### The lattice parameter c of Al4CO4 (Cmc2_1) as a function of share of Al replaced by Pb

In this example, runs with r2SCAN+rVV10 in the unnamed plane-wave code are made at different settings of share of Al replaced by Pb until the lattice parameter c of Al4CO4 (Cmc2_1) lies within 0.0100 Å of 9.1116 Å. For this question, the available settings are 0, 3.12, 6.25 and 12.5 % only.

At 0 %, the starting point, the result is 9.0787 Å.

Since the first run sat at the end of the available range and fell short of the target, the remaining candidates all lie on one side. 3.12 % is taken next and yields 9.1156 Å.

This is within the tolerance, so the search ends.